We sought, among 10 crystals of three elements, a crystal with a mean nearest-neighbour distance of 2.66 Å to within 0.02 Å. Candidates were calculated one after another with PBEsol using VASP 6.6.1. The following table gives the known mean atomic mass of each candidate.

| candidate | mean atomic mass (u) |
|---|---|
| Ni3SeS (R32) | 57.4 |
| Hg4Te3Se (P-4m2) | 158.0 |
| Pr2V2O7 (Fd-3m) | 45.1 |
| NiPdSi (half-Heusler) | 64.4 |
| ZnCdO2 (P-4m2) | 52.4 |
| InCoCu (P3m1) | 79.1 |
| NbMo3N4 (P-3m1) | 54.6 |
| Ni2Cu3Ag (Pm) | 69.3 |
| NdOF (R-3m) | 59.7 |
| In3SbAs2 (Imm2) | 102.7 |

The choice of candidates was guided by earlier results for crystals of three elements, in which a higher mean atomic mass mostly goes with a larger mean nearest-neighbour distance.

The first candidate, Ni3SeS, gives a mean nearest-neighbour distance of 2.24 Å. Since the result is too low, In3SbAs2, whose mean atomic mass is higher at 102.7 u, was calculated next, giving 2.66 Å. As this value matches the target within the tolerance, the search ends with this crystal, after two runs in total.